This run series determines the pressure at which the lattice parameter a of PdIrGe (P6_3/mmc) reaches 4.1475 Å, within 0.0040 Å. Each run is a PET-MAD-S 1.6 calculation in UPET 0.3.1. The available settings are limited to 0, 4, 8 and 16 GPa.

The starting setting is 0 GPa. The calculated value there is 4.2288 Å. The current value is too high. It is known that pressure usually shortens the lattice parameters. The search therefore moves to 8 GPa, which gives 4.1854 Å.

Fitting a straight line to the last two runs gives an estimate of 15.0 GPa. The run is made at 16 GPa, the nearest available setting. The result is 4.1489 Å. This value, 4.1489 Å at 16 GPa, lies within the tolerance. The search is complete after three runs.